For TiO2 (Pbcn), I determine with r2SCAN calculations in VASP the strain along [001] under uniaxial stress at which the band gap comes to 2.89 eV within 0.01 eV. All structures were relaxed with PBE prior to the calculations reported here. For this question I was limited to -0.8, 0, +0.8 and +1.6 %.

My first run, at 0 %, gives 2.98 eV. This is too high, and a single run does not show which direction to take, so I run a second calculation at +0.8 %. It gives 2.94 eV. A straight line through the last two runs reaches the target at about +1.80 %. The nearest available setting is +1.6 %, which gives 2.89 eV. This is close enough to 2.89 eV to meet the tolerance, and I stopped there.